### Finding the thickness of a film with (111) faces that gives Cu2O (Pn-3m) a chosen minimum direct gap

At which thickness of a film with (111) faces does the minimum direct gap of Cu2O (Pn-3m) come to 0.417 eV, within 0.020 eV? This is answered with calculations using PBEsol in VASP 6.6.1. All structures used here had first been relaxed with PBE. The choice is limited to 5, 7.5, 10 and 12.4 Å, because runs were possible only at these settings.

We start at 7.5 Å, which gives 0.534 eV.
This is too high, and one run does not show which way to go, so a second run is made at 12.4 Å. It gives 0.430 eV.
This is within the tolerance, so the search ended after two runs.